The strain along [100] under uniaxial stress at which the volume per atom of TiNbMo2 (Imm2) reaches 16.27 Å³, within 0.01 Å³, is sought here by calculations with r2SCAN in VASP. The settings considered here are restricted to -1.6, -0.8, 0, +0.8 and +1.6 %.

An initial run is made at 0 % and results in 16.32 Å³. It is known that stretching a crystal usually gives it more volume. With the current value too high, the calculation was therefore repeated at -0.8 %, which yielded 16.27 Å³. With this value, the target of 16.27 Å³ is met within the tolerance, so the search was ended after two runs.